## Selecting a crystal by minimum direct gap from a set of crystals of space group R3m that contain germanium

Which of 13 crystals of space group R3m that contain germanium has a minimum direct gap of 0.894 eV, to within 0.100 eV? We calculate the minimum direct gap for one candidate at a time, using PBE in CP2K.

The table below lists, for each candidate, the mean nearest-neighbour distance obtained in earlier calculations.

| candidate | mean nearest-neighbour distance (Å) |
|---|---|
| Si7Ge | 2.370 |
| ZrHfGeSnO6 | 2.057 |
| GeSnTeS | 2.818 |
| Si5Ge2 | 2.387 |
| Si3Ge4 | 2.425 |
| Si6GeSn | 2.423 |
| GeSnCO | 2.111 |
| SiGe3 | 2.446 |
| GeSnTeSe | 2.884 |
| Si3Ge2C5 | 1.916 |
| Si5Ge3 | 2.390 |
| ZrHf2GeO8 | 2.147 |
| Si7Ge2Sn | 2.405 |

For crystals of space group R3m that contain germanium, earlier results indicate that mean nearest-neighbour distance and minimum direct gap mostly run against each other. A larger mean nearest-neighbour distance tends to mean a smaller value of minimum direct gap, and we let this steer the search. We start with SiGe3, for which the calculation gives 0.195 eV. This is too low, so we turn to a crystal with a smaller mean nearest-neighbour distance: ZrHf2GeO8, whose mean nearest-neighbour distance is 2.147 Å. It gives 2.264 eV. A linear estimate from the last two points places the target at a mean nearest-neighbour distance of roughly 2.345 Å. We therefore take Si7Ge (2.370 Å), the nearest of those left, and obtain 1.257 eV. From a linear estimate through the last two results, the target should lie at a mean nearest-neighbour distance near 2.450 Å. Of the candidates still open, Si3Ge4 at 2.425 Å is nearest. It gives 0.579 eV. That falls short, so we pick a candidate with a smaller mean nearest-neighbour distance, namely Si5Ge3 (2.390 Å), which yields 0.951 eV. The result meets the condition, so this is the crystal sought, found after five runs.